For AlFeBi2O6 (R3), the biaxial strain in the (0001) plane was sought at which the mean nearest-neighbour distance equals 2.0399 Å to within 0.0008 Å, using MACE with MACE-MPA-0. Calculations are available only at 0, +1, +2 and +3 %.

The first run, at 0 %, gave 2.0228 Å.

As the result is too low and stretching a crystal usually moves its atoms apart, the search was moved accordingly. With +2 %, 2.0343 Å was obtained.

Joining the last two results by a straight line puts the target at roughly +3.0 %. At +3 %, the nearest available setting, the result was 2.0395 Å.

With this result inside the tolerance, the search was concluded after three runs.